From a set of 13 crystals of space group Cm, a crystal with a mean nearest-neighbour distance of 2.63 Å is sought, with a tolerance of 0.03 Å. The mean nearest-neighbour distance is computed for one candidate at a time using PBE in VASP 6.6.1.

The table below gives the known mean atomic mass of every candidate.

| candidate | mean atomic mass (u) |
|---|---|
| CuAg2TeS3Cl | 67.3 |
| Zn2Cd6Se5S3 | 81.0 |
| ZnHg2Se2S | 109.4 |
| Mg3Zn2Cd3Se3S5 | 58.6 |
| Si4Ge | 37.0 |
| WSiGe | 94.9 |
| BaPb3S2O10 | 61.4 |
| CsCuH4SO5 | 26.0 |
| ScAl3Ga2N6 | 29.1 |
| Hg2Pb2Te3Se | 159.7 |
| TaNb2CN2 | 67.8 |
| Rb4Si2GeCS2 | 54.7 |
| In6Te2C3S | 84.4 |

Earlier results for crystals of space group Cm show that those with a higher mean atomic mass mostly have a larger mean nearest-neighbour distance. This relation is used to guide the choice of candidates.

The first candidate is CuAg2TeS3Cl, whose mean nearest-neighbour distance comes out as 2.39 Å.

As the result is too low, a candidate with a higher mean atomic mass is taken next. For WSiGe (94.9 u), the calculation gives 2.63 Å.

The value agrees with the target of 2.63 Å within the tolerance, so this crystal is the one being looked for.